## Tuning the density of Ti7NbN8 (C2/m) by strain along [100] under uniaxial stress

Which strain along [100] under uniaxial stress gives Ti7NbN8 (C2/m) a density of 5.91 g/cm³ within 0.01 g/cm³? Calculations with PBEsol in the unnamed code answer this. No settings other than -2, -1, 0, +1 and +2 % can be run.

We start at 0 % and obtain 5.93 g/cm³.

The search moves to +1 %, because the value is too high and stretching a crystal usually lowers its density. The result there is 5.90 g/cm³.

This is within the tolerance, so the search ends after two runs.